Question: which of 12 crystals of three elements has a maximum zone-centre phonon frequency without LO shift of 510 cm⁻¹, within 30 cm⁻¹? We calculate the maximum zone-centre phonon frequency without LO shift with PET-OMat-S in UPET, one candidate at a time.

For every candidate, the mean nearest-neighbour distance is available from earlier calculations. They are listed below.

| candidate | mean nearest-neighbour distance (Å) |
|---|---|
| Cu2AgSb (P-6m2) | 2.59 |
| Cd6Te5S (Cm) | 2.77 |
| V3O2F4 (Pmn2_1) | 2.01 |
| Al6NiCu2 (P-3m1) | 2.46 |
| ZrRu3C (Pm-3m) | 2.21 |
| Cu2AgSn (Amm2) | 2.72 |
| Al3In2Bi5 (R3m) | 2.83 |
| Hf2SiC3 (Cm) | 1.88 |
| Ir6GeAs (R-3m) | 2.54 |
| MnSO4 (Cmcm) | 1.60 |
| Al4AsP3 (P3m1) | 2.40 |
| BaZn2Ni (R3m) | 2.68 |

Earlier results for crystals of three elements show that those with a larger mean nearest-neighbour distance mostly have a lower maximum zone-centre phonon frequency without LO shift. That guides the choice here.

We start with Cu2AgSb, which gives 226 cm⁻¹.

Since that is too low, we pick a crystal with a smaller mean nearest-neighbour distance, namely ZrRu3C at 2.21 Å. It gives 510 cm⁻¹.

That settles it. This crystal is the one looked for.